# Search among films that contain strontium for a given ionisation energy

Which of the 9 films that contain strontium has an ionisation energy of 3.883 eV, within 0.100 eV, is found by calculating candidates in turn with PBEsol in VASP. The table gives the band gap of the candidates, taken from earlier calculations.

| candidate | crystal structure | film | band gap (eV) |
|---|---|---|---|
| CsSrBr3(100) | Pnma | 8.4 Å | 4.21 |
| SrTaNO2(010) | Pmc2_1 | 23.0 Å | 1.38 |
| SrF2(110) | fluorite | 14.3 Å | 5.63 |
| BaSrZr2O6(100) | I-42m | 5.8 Å | 3.73 |
| SrO(001) | rock salt | 15.4 Å | 2.59 |
| SrCa4O5(010) | C2/m | 3.4 Å | 2.31 |
| SrCaH4(010) | – | 14 Å, H at the surface | 2.77 |
| Sr2HfTiO6(100) | I4/m | 5.6 Å | 3.59 |
| SrCd2As2(10-11) | P-3m1 | 3.4 Å | 0.77 |

The choice is guided by earlier results for films that contain strontium: in these, a larger band gap mostly comes with a higher ionisation energy. First candidate: SrTaNO2(010), with 5.556 eV. Since the value exceeds the target, we move to a smaller band gap and take SrCd2As2(10-11), whose band gap is 0.77 eV. The result is 3.963 eV. With 3.963 eV, SrCd2As2(10-11) fulfils the condition after two runs.